At which strain along [010] under uniaxial stress does the uniaxial stress of K2NaGaP2 (Ibam) reach -1.2 GPa within 0.1 GPa? Determined by calculations with PBE+D4 in CP2K. The available settings are limited to -3, -1.5, +1.5 and +3 %.

First run at -1.5 % gives -0.6 GPa.

The value so far is too high. Since more stretching needs more tensile stress, the next setting is -3 %, which gives -1.2 GPa.

That matches -1.2 GPa within tolerance, and the search stops here, after two runs.